I ask which of 11 films that contain strontium has an electron affinity of 0.88 eV, within 0.09 eV, and calculate the electron affinity for one candidate at a time with PBEsol in GPAW 26.7.0. The band gap of each candidate is known from earlier calculations and is listed below.

| candidate | crystal structure | film | band gap (eV) |
|---|---|---|---|
| BaSrSnO4(001) | – | 13 Å, Sr at the surface | 2.64 |
| BaSrF4(100) | P4/nmm | 6.3 Å | 5.29 |
| BaSrO4(100) | Pmn2_1 | 5.1 Å | 2.46 |
| Sr4BiSb(100) | I4mm | 5.0 Å | 0.16 |
| SrPbTe2(110) | – | 9 Å, Pb at the surface | 0.76 |
| SrBrF(100) | P4/nmm | 6.3 Å | 3.87 |
| SrO(110) | rock salt | 7.2 Å | 1.94 |
| Sr4As2O(100) | I4/mmm | 4.8 Å | 0.75 |
| SrS(001) | rock salt | 14.9 Å | 2.35 |
| SrAl2Si2(11-20) | P-3m1 | 8.4 Å | 0.39 |
| Sr2ZrTiO6(100) | I4/m | 5.6 Å | 3.63 |

Among films that contain strontium, a larger band gap has mostly gone with a smaller electron affinity in earlier results. I let this guide which candidate to try.

1. I start with SrBrF(100) and obtain 1.63 eV.
2. Since the result lies above the target, I choose a candidate with a larger band gap. It is BaSrF4(100) (5.29 eV), and the result is 0.88 eV.

This crystal meets the target of 0.88 eV, so the search ends here.